**Tuning V3GeSnC3 (Pmm2) to a chosen lattice parameter b by varying the pressure**

This search asks which pressure gives V3GeSnC3 (Pmm2) a lattice parameter b of 6.7175 Å, within 0.0060 Å. The calculations are done with PBEsol in VASP. Runs can be done at 0, 2, 4 and 6 GPa, but not at any setting in between or beyond.

The search begins at 0 GPa, with a result of 6.7589 Å. Physics helps here: pressure usually shortens the lattice parameters. As the current value is too high, we move to 2 GPa. The result is 6.7181 Å. This result is close enough, so no further runs are needed.